At which pressure does the volume per atom of CoNiPt2Si2 (R3m) come to 13.62 Å³, within 0.07 Å³? Calculations with r2SCAN in VASP 6.6.1 are used to answer this. Calculations are available only at the following settings: 0, 3, 6 and 12 GPa.

Starting at 0 GPa, the result is 14.24 Å³. As the result to date is too high, and because pressure lowers the volume per atom, the search moves to 6 GPa. This gives 13.83 Å³.

Continuing in the same direction, the next run is made at 12 GPa, and gives 13.48 Å³. The search ends without a suitable setting. The target of 13.62 Å³ lies between the results for the adjacent settings 6 GPa and 12 GPa, yet both fall outside the tolerance. The closer of the two is 12 GPa, with 13.48 Å³. A straight line between them reaches the target at roughly 9.6 GPa.